Target: a minimum direct gap of 5.55 eV, with a tolerance of 0.20 eV. Candidates: 14 crystals of two elements. Each is calculated in turn with rSCAN in GPAW. All structures used here come from a prior relaxation with PBEsol. The table below gives the known mean atomic mass of every candidate.

```
candidate     structure  mean atomic mass (u)
In2S3              R-3c                 65.16
Na2Te      antifluorite                 57.86
ZnS            wurtzite                 48.72
Y2O3              P-3m1                 45.16
La2O3             P-3m1                 65.16
ZnO            wurtzite                 40.69
CaO           rock salt                 28.04
HgTe             P3_221                164.09
ZnSe           wurtzite                 72.18
ZnTe           wurtzite                 96.49
GeS2              I-42d                 45.58
GaP         zinc blende                 50.35
AlP         zinc blende                 28.98
BeS            wurtzite                 20.54
```

The choice is guided by earlier results for crystals of two elements, where a higher mean atomic mass mostly went along with a smaller minimum direct gap.

1. We start with GeS2. Its minimum direct gap comes out as 3.04 eV.
2. Because the result is too low, BeS is calculated next. Its mean atomic mass of 20.54 u is lower, and it yields 5.63 eV.

BeS meets the target with 5.63 eV, after two runs.